Aim: a crystal among 10 crystals of space group R32 with a density of 5.390 g/cm³, within 0.400 g/cm³. Method: PBEsol in the unnamed code, one candidate at a time.

The table lists the known mean atomic mass of each candidate.

```
candidate,mean atomic mass (u)
BaTiAl2O6,33.52
BaZrAl2O6,37.85
Cr3Pt2W3,137.21
Au5Sn,183.93
SrZrAl2O6,32.88
ZrAl2PbO6,44.84
BaHfAl2O6,46.58
La2ZrPbO6,67.22
Sc2ZrPbO6,48.43
CaZrAl2O6,28.13
```

I guide the choice by a trend seen in earlier results for crystals of space group R32: those with a higher mean atomic mass mostly have a higher density.

Run 1: La2ZrPbO6, with a density of 6.552 g/cm³.

The value is above the target. I move to Sc2ZrPbO6, whose mean atomic mass is lower (48.43 u), and obtain 6.372 g/cm³.

Too high. The next candidate has a lower mean atomic mass: BaTiAl2O6 (33.52 u). The result is 5.222 g/cm³.

BaTiAl2O6 meets the target of 5.390 g/cm³ with 5.222 g/cm³. The search took three runs.